**The density across crystals that contain carbon and the search for a target value**

Among 11 crystals that contain carbon, which one reaches a density of 4.10 g/cm³, within 0.10 g/cm³? We calculate the density with r2SCAN+rVV10 in VASP 6.6.1, candidate by candidate.

The table gives the known mean atomic mass of each candidate:

```
candidate   structure  mean atomic mass (u)
Si4Ge2PbC3        R3m                  50.1
In4GeC2           R3m                  79.4
NbSnPbC           R3m                 107.7
SiGe3C2          P3m1                  45.0
ZrC         rock salt                  51.6
SiSnC2            R3m                  42.7
Ti2CO2         I4/mmm                  27.9
Ti4GeC3         P-43m                  37.5
SnC3            P-6m2                  38.7
CaGa2C2          P2/m                  40.7
Si3Ge2C         I-4m2                  40.3
```

The trend holds within crystals that contain carbon. Earlier results link a higher mean atomic mass to a higher density in most cases. So the mean atomic mass guides the choice. Starting with Si4Ge2PbC3, we obtain 5.49 g/cm³. The result is too high. Ti2CO2 has a lower mean atomic mass, namely 27.9 u. It comes out at 3.69 g/cm³. Drawing a straight line through the last two results gives about 33.0 u for the mean atomic mass. Of those left, Ti4GeC3 (37.5 u) is nearest: 4.08 g/cm³. That crystal meets the target of 4.10 g/cm³. The search ends after three runs.